The minimum direct gap of crystals that contain beryllium: a screening for a specified value

From a set of 10 crystals that contain beryllium, a crystal with a minimum direct gap of 4.414 eV, within 0.100 eV, is to be found. For this, AM05 calculations in SIESTA 5.4.2 are carried out on one candidate after another. The table below lists the formation energy of each candidate, as obtained in earlier calculations.

<table>
<tr><th>candidate</th><th>structure</th><th>formation energy (eV/atom)</th></tr>
<tr><td>MgBeO2</td><td>P3m1</td><td>−2.5098</td></tr>
<tr><td>ZnBe3SeO3</td><td>Pm</td><td>−1.7431</td></tr>
<tr><td>Ca3BeF8</td><td>Cmmm</td><td>−3.5665</td></tr>
<tr><td>NaBeAs</td><td>half-Heusler</td><td>−0.0282</td></tr>
<tr><td>Be2TeS</td><td>P-4m2</td><td>−0.5152</td></tr>
<tr><td>BeCd3Te2Se2</td><td>P3m1</td><td>−0.3074</td></tr>
<tr><td>ZnBe3SO3</td><td>Pm</td><td>−1.8460</td></tr>
<tr><td>ZnBeO2</td><td>P3m1</td><td>−1.9926</td></tr>
<tr><td>BeCdO2</td><td>P3m1</td><td>−1.5982</td></tr>
<tr><td>NaBeAs</td><td>P6_3/mmc</td><td>−0.3336</td></tr>
</table>

Among crystals that contain beryllium, earlier results indicate that a higher formation energy mostly goes with a smaller minimum direct gap. The search uses this as a guide. The first crystal taken up is BeCd3Te2Se2, and its minimum direct gap is found to be 0.595 eV. Because the result lies below the target, the choice falls on a crystal with a lower formation energy, namely MgBeO2 (−2.5098 eV/atom). The calculated value is 4.355 eV. The target is met by MgBeO2, with 4.355 eV, after two runs.